Finding the uniaxial strain along x that gives CuAu (P4/mmm) a chosen pressure

Our question concerns CuAu (P4/mmm): which uniaxial strain along x yields a pressure of -3.1 GPa within 0.3 GPa? We proceed by running PBEsol calculations in the unnamed code. Since calculations could be done at -3, -2.5, -2, -1.5, -1, -0.5, +0.5, +1, +1.5, +2, +2.5 and +3 % only, the question must be answered among these values.

Starting at -1 %, we find 1.8 GPa. -0.5 % is the next choice: the value is too high, and stretching a crystal lowers the pressure in it. It yields 0.9 GPa. Drawing a straight line through the last two results, we expect the target near +1.72 %. We therefore run at +1.5 %, the closest available setting, and obtain -2.4 GPa. The linear estimate from the last two runs is about +1.92 %. The nearest setting we can use is +2 %, giving -3.2 GPa. Since this is within the tolerance of the target value, the search is complete after four runs.